# Screening crystals that contain scandium for a prescribed density

The question to be answered is which of 10 crystals that contain scandium has a density of 6.345 g/cm³, within 0.200 g/cm³. The density is calculated for one candidate at a time with revPBE in GPAW. The mean atomic mass of each candidate is already known and is listed below.

```
candidate           mean atomic mass (u)
ScAlCu2O4 (P-3m1)                  32.88
ScAlGaN3 (Imm2)                    30.61
ScPd3 (Cu3Au type)                 91.05
Sc2PI3 (P4/mmm)                    83.60
ScAl2GaN4 (P3m1)                   28.08
ScAuGe (P6_3mc)                   104.85
ScAlO3 (R3c)                       23.99
ScInN2 (R-3m)                      46.95
Sc2ZnSi (P4/mmm)                   45.84
ScGaN2 (P-4m2)                     35.67
```

Earlier results for crystals that contain scandium show a tendency for a higher mean atomic mass to go with a higher density, and this tendency guides the search.

1. A first calculation is made for ScGaN2, giving 4.350 g/cm³.
2. This is too low, so a crystal with a higher mean atomic mass is taken next: ScInN2, whose mean atomic mass is 46.95 u. It gives 6.296 g/cm³.

The crystal sought has thus been found, after two runs.